This section describes a search among 13 crystals of space group P3m1 for an elastic constant C12 of 38 GPa, allowing 3 GPa. Candidates are calculated one at a time with PET-OMAD-S+D3(BJ) in UPET. The following table gives the mean nearest-neighbour distance for each candidate. All values come from earlier calculations.

| candidate | mean nearest-neighbour distance (Å) |
|---|---|
| Al3In5P4N4 | 2.1849 |
| Y2Al3GaN6 | 2.1315 |
| MgBeHgS3 | 2.2549 |
| Si5PbC6 | 1.8965 |
| Al5InP6 | 2.3583 |
| Si5GeC6 | 1.8818 |
| Al4Se3S | 2.4010 |
| Zn5CdTe3Se3 | 2.4939 |
| AlIn2Sb3 | 2.7081 |
| Zn2PCl | 2.3095 |
| ZnCdTe2 | 2.6487 |
| GaInSb2 | 2.6784 |
| MgZn5Te3Se3 | 2.4881 |

The search is guided by a trend seen in earlier results for crystals of space group P3m1, namely that those with a larger mean nearest-neighbour distance mostly have a lower elastic constant C12. The first candidate is Si5GeC6. Its elastic constant C12 is 117 GPa. We are above the target, so a crystal with a larger mean nearest-neighbour distance comes next. For MgZn5Te3Se3, with 2.4881 Å, the value is 48 GPa. Drawing a straight line through the last two results, we expect the target near a mean nearest-neighbour distance of 2.5760 Å. The closest remaining candidate is ZnCdTe2 (2.6487 Å), which yields 40 GPa. This is close enough to the target of 38 GPa, so this is the crystal we set out to find.